Searching crystals of space group Imm2 for a wanted density

Among 13 crystals of space group Imm2, we want one whose density comes to 2.6 g/cm³, within 0.3 g/cm³. The calculations use PBEsol in VASP 6.6.1, one candidate at a time. For every candidate, the mean atomic mass is known in advance:

| candidate | mean atomic mass (u) |
|---|---|
| CoPdPt | 120.14 |
| SrCuPbO3 | 67.73 |
| Al2BAs3 | 48.26 |
| HfTaNbC3 | 81.40 |
| NbMo | 94.43 |
| Si3Ge3Sn4 | 77.70 |
| In3As2N | 84.72 |
| BaCaNb2O6 | 45.92 |
| MgSc3 | 39.79 |
| MgCd2Sn2S5 | 64.68 |
| Al4In4Bi4AsP3 | 98.19 |
| YCr5Fe7 | 56.91 |
| TiNbIr2O8 | 54.43 |

We can use a trend seen in earlier results for crystals of space group Imm2. Those with a higher mean atomic mass mostly have a higher density, which tells us where to look.

We start with NbMo. Its density comes out as 9.6 g/cm³. The value is above the target. We move to a lower mean atomic mass and pick BaCaNb2O6, with 45.92 u, which gives 5.8 g/cm³. To bring the value down, we go to a crystal with a lower mean atomic mass: MgSc3, at 39.79 u. This gives 2.8 g/cm³. That is the crystal we wanted. The search ends here.